# Choice of biaxial strain in the (001) plane for a target mean nearest-neighbour distance in WSnO5 (Pm)

For WSnO5 (Pm) I look for the biaxial strain in the (001) plane that brings the mean nearest-neighbour distance to 1.8987 Å within 0.0003 Å. The runs are PBEsol calculations done in VASP. I can only run calculations at the following settings: -1.5, -0.75, 0, +0.75 and +1.5 %.

A first calculation at 0 % yields 1.8977 Å. So far the result is too low. It is known that stretching a crystal usually moves its atoms apart. This points me to +0.75 %, and that run gives 1.8989 Å.

This is within the tolerance, so I stop here. Interpolation between the runs puts exactly 1.8987 Å at about +0.625 %.